Finding the biaxial strain in the (0001) plane that gives BN (P6_3/mmc) a target band gap

The band gap of BN (P6_3/mmc) depends on the biaxial strain in the (0001) plane. Which biaxial strain in the (0001) plane gives 3.41 eV, within 0.01 eV? rev-vdW-DF2 calculations in VASP are used to find out. Runs are available only at -0.5, 0, +0.5 and +1 %.

At -0.5 %, the first run gives 3.52 eV. The first run used the setting at the end of the range, and its value was too high. Only settings on one side remain. The next run uses +0.5 % and gives 3.44 eV.

A straight line through the last two runs reaches the target at about +0.87 %. The nearest setting available is +1 %. It gives 3.41 eV. This meets the target of 3.41 eV. No further runs.

Runs, in the order made:

```
strain (%)  band gap (eV)
-0.5                 3.52
0.5                  3.44
1                    3.41
```